# Picking one of the crystals of two elements by its elastic constant C44

The task is to find which of 11 crystals of two elements has an elastic constant C44 of 19 GPa, within 2 GPa. The elastic constant C44 is calculated one candidate at a time with CHGNet 0.3.0 in the chgnet package. Here is the mean nearest-neighbour distance of each candidate, taken from earlier calculations:

| candidate | mean nearest-neighbour distance (Å) |
|---|---|
| PbSe (rock salt) | 3.11 |
| AlPt (CsCl type) | 2.68 |
| YBi (rock salt) | 3.17 |
| ZrV (CsCl type) | 2.88 |
| MgTe (zinc blende) | 2.82 |
| NbN (I4_1md) | 2.24 |
| PbS (rock salt) | 3.01 |
| HfPt (CsCl type) | 2.88 |
| ZnS (wurtzite) | 2.36 |
| LaSb (rock salt) | 3.26 |
| Mg2Ni (antifluorite) | 2.65 |

A helpful pattern from earlier work on crystals of two elements is that those with a larger mean nearest-neighbour distance mostly have a lower elastic constant C44. We can use that to decide which candidate to try. Starting with MgTe, the calculated elastic constant C44 is 7 GPa. The result is below the target. I therefore moved to a crystal with a smaller mean nearest-neighbour distance, namely Mg2Ni (2.65 Å), which gives 12 GPa. A linear estimate from the last two runs gives a mean nearest-neighbour distance of roughly 2.41 Å. The nearest crystal still available is ZnS (2.36 Å), with a result of 18 GPa. This is close enough to the target of 19 GPa, so the search ends here, after three runs.